To find the share of Y replaced by Hf that brings the linear thermal expansion coefficient at 300 K of YB2 (P6/mmm) to 4.95 ×10⁻⁶/K (within 0.09 ×10⁻⁶/K), a series of PBEsol calculations was run in VASP. Runs are available only at 0, 33.3, 66.7 and 100 %.

First, at 33.3 %: 5.69 ×10⁻⁶/K.

Since the value is too high and the direction is not yet known, a second run was made at 0 %. It gives 5.87 ×10⁻⁶/K.

The value moved away from the target. At 66.7 %, on the other side, it is 5.13 ×10⁻⁶/K.

Continuing in the same direction to 100 % yields 4.69 ×10⁻⁶/K.

Since the results for 66.7 % and 100 % enclose the target of 4.95 ×10⁻⁶/K and both lie outside the tolerance, no available setting works. Of the two, 66.7 % is closer, giving 5.13 ×10⁻⁶/K. A straight line between them meets the target near 80 %.